**A search among crystals that contain arsenic for a given density**

The goal is a density of 6.216 g/cm³, within 0.080 g/cm³. We test 9 crystals that contain arsenic one by one, using MS2 in GPAW.

The known mean atomic masses of the candidates are as follows.

| candidate | mean atomic mass (u) |
|---|---|
| InB3As4 (P-43m) | 56 |
| AlIn2AsP2 (P3m1) | 66 |
| GaAs (zinc blende) | 72 |
| MgSiAs2 (I-42d) | 51 |
| BaAgAs (P-6m2) | 107 |
| YAs (rock salt) | 82 |
| AlBAs2 (P-4m2) | 47 |
| BaAuAs (P-6m2) | 136 |
| AlGaIn2As4 (P-42m) | 78 |

Among crystals that contain arsenic, those with a higher mean atomic mass mostly have a higher density, according to earlier results. The search uses this trend.

1. The search begins with AlIn2AsP2, which gives 4.427 g/cm³.
2. Below the target, the search moves to a higher mean atomic mass and takes BaAgAs (107 u). This gives 6.419 g/cm³.
3. Since the value is too high, we try YAs. Its mean atomic mass of 82 u is lower. The result is 5.572 g/cm³.

We report a negative result. Based on the data and the selection rule, the sought crystal should have a mean atomic mass from 82 u to 107 u. The remaining candidates all lie outside this interval. BaAgAs came closest, with 6.419 g/cm³.